# Exercise: screening crystals of space group R-3m for a target mean nearest-neighbour distance

Problem: which of 9 crystals of space group R-3m has a mean nearest-neighbour distance of 2.635 Å, within 0.020 Å? We calculate the mean nearest-neighbour distance one candidate at a time, with MACE-MPA-0 in MACE. Each candidate's mean atomic mass is given below. These values are known before the search begins.

```
candidate  mean atomic mass (u)
Zr2Hf3N5                   78.8
NaNbN2                     36.0
Pb2TeSe                   155.2
Pd3Pb2Se2                 127.4
Mg4CdO5                    29.0
NaPd2O3                    47.3
HfNbO4                     55.9
Si3Sn                      50.7
ZnGeO2                     42.5
```

Earlier results give us a guide for crystals of space group R-3m. The mean atomic mass and the mean nearest-neighbour distance mostly rise together in them. So a higher mean atomic mass points to a larger mean nearest-neighbour distance.

First we take Mg4CdO5. Its mean nearest-neighbour distance is 2.157 Å. The last result lies below the target. We pick Zr2Hf3N5, since its mean atomic mass of 78.8 u is higher. Its result is 2.258 Å. That value is too low. A higher mean atomic mass should help, so we try Pd3Pb2Se2 (127.4 u). The result is 2.631 Å. The value matches the target within the tolerance. This crystal is the one sought, found after three runs.